### Solution: choosing the biaxial strain in the (001) plane that gives BaSrTe2O6 (Pm) its wanted volume per atom

For BaSrTe2O6 (Pm), find the biaxial strain in the (001) plane at which the volume per atom comes to 18.26 Å³ within 0.04 Å³. Each run is a calculation with SevenNet-l3i5+D3(BJ) in SevenNet. Results can be obtained for 0, +1, +2 and +3 %, and for no other settings.

Starting at 0 %, the result is 17.51 Å³. Next step: +2 %, chosen because the value is too low and stretching a crystal usually gives it more volume. This run gives 18.03 Å³. By a linear estimate from the last two runs, the target lies near +2.9 %. The closest setting available, +3 %, gives 18.29 Å³. Here the result meets the target of 18.26 Å³ within the tolerance, and the search is finished.